Which of 10 crystals of space group I-42d has a Debye temperature of 261.19 K, within 20.00 K? The Debye temperature is calculated for one candidate at a time, with SevenNet-0 in SevenNet 0.13.0.

Table of mean nearest-neighbour distances, one per candidate, from earlier calculations:

```
candidate  mean nearest-neighbour distance (Å)
ZnGeAs2                                   2.48
Ga2GeS                                    2.46
B2PN                                      1.70
MnCdSe2                                   2.59
MgSiP2                                    2.34
MgSiN2                                    1.85
GaInAs2                                   2.55
LiGaSe2                                   2.48
CdGeP2                                    2.42
MgSiAs2                                   2.45
```

For crystals of space group I-42d, earlier results link mean nearest-neighbour distance and Debye temperature. A larger mean nearest-neighbour distance mostly means a lower Debye temperature. The next candidate is chosen on that basis. MnCdSe2 is calculated first. It gives 188.25 K. Too low. So the next pick has a smaller mean nearest-neighbour distance. ZnGeAs2, with 2.48 Å, gives 215.76 K. Linear estimate from the last two results: mean nearest-neighbour distance of about 2.30 Å. Nearest remaining candidate: MgSiP2, 2.34 Å. Result: 407.06 K. By a straight line through the last two points, the target lies at a mean nearest-neighbour distance of about 2.45 Å. The next pick is MgSiAs2 (2.45 Å), which gives 275.63 K. This is the crystal that was looked for. The search ends here.